We look for the pressure at which the density of GeSnTe2S2 (Pm) reaches 5.920 g/cm³, within 0.040 g/cm³, and answer this with PBE+D3(BJ) calculations in VASP. At present the workflow accepts just the settings 0, 1.5, 4.5 and 6 GPa.

We begin with a run at 0 GPa, which gives 5.604 g/cm³.

The last run leaves the value too low. It is known that pressure raises the density. Accordingly, the next run takes 4.5 GPa, giving 6.337 g/cm³.

A straight line through the last two runs reaches the target at about 1.9 GPa. The nearest available setting is 1.5 GPa, and it gives 5.946 g/cm³.

The value is close enough to 5.920 g/cm³, so no further runs follow.